To identify a crystal with a linear thermal expansion coefficient at 300 K of 5.53 ×10⁻⁶/K (tolerance 0.40 ×10⁻⁶/K) among 13 crystals of space group P4/mmm, PBEsol calculations were run in VASP for one candidate at a time.

For each candidate, the bulk modulus was already available from earlier calculations and is listed here.

\begin{tabular}{lr}
\hline
candidate & bulk modulus (GPa) \\
\hline
TaNbNi2 & 217.49 \\
ScAlRh2 & 180.34 \\
BaSrCl4 & 35.58 \\
LuBi2BrO4 & 77.22 \\
AgIr3 & 276.64 \\
ZnAlRh2 & 208.75 \\
BaSrTe2 & 33.70 \\
ZrTaC2 & 288.66 \\
Al2NiRh & 190.81 \\
Ca2TeSe & 45.15 \\
Ti2FeRe & 224.39 \\
TiInN2 & 215.45 \\
PdRu & 272.73 \\
\hline
\end{tabular}

For crystals of space group P4/mmm, previous results indicated that a higher bulk modulus was mostly accompanied by a smaller linear thermal expansion coefficient at 300 K. This trend was used to choose the next candidate.

1. The first candidate was Ca2TeSe, for which the linear thermal expansion coefficient at 300 K came out as 16.52 ×10⁻⁶/K.
2. The value was above the target. A crystal with a higher bulk modulus, PdRu at 272.73 GPa, was calculated next and yielded 9.85 ×10⁻⁶/K.
3. Since the value exceeded the target, the next candidate had a higher bulk modulus. This was ZrTaC2 (288.66 GPa), which gave 5.61 ×10⁻⁶/K.

This crystal was therefore the one sought, and the search ended.